# In search of the right biaxial strain in the (001) plane: the in-plane stress of Cs2PdI6 (I4/mmm)

For Cs2PdI6 (I4/mmm), I searched for the biaxial strain in the (001) plane that sets its in-plane stress to 0.33 GPa, within 0.03 GPa, using PBEsol in VASP. I could only run the calculations at -1, -0.5, +0.5 and +1 %, so the answer has to come from those settings.

I started at −0.5 % and got −0.18 GPa. So far the value was too low. It is well established that more stretching needs more tensile stress, so the next setting to try was +0.5 %, and it gave 0.16 GPa. Drawing a straight line through the last two results, I expect the target near +1.00 %. I ran the closest available setting, +1 %, and got 0.32 GPa. That is close enough to the target of 0.33 GPa, so the search ends after three runs.